Determination of the biaxial strain in the (001) plane required for a target band gap in MgO (rock salt)

The biaxial strain in the (001) plane at which the band gap of MgO (rock salt) reaches 4.929 eV, within 0.020 eV, was determined from PBE+D2 calculations performed with Quantum ESPRESSO 7.5. The search is limited to the values -1.6, -0.8, 0, +0.8 and +1.6 %, at which calculations can be performed.

At 0 %, a value of 4.842 eV was obtained.

A second run at −0.8 % was made to determine the direction, since the first value was too low. It yielded 4.934 eV. With this value, the target is reproduced within the tolerance, and the search was terminated.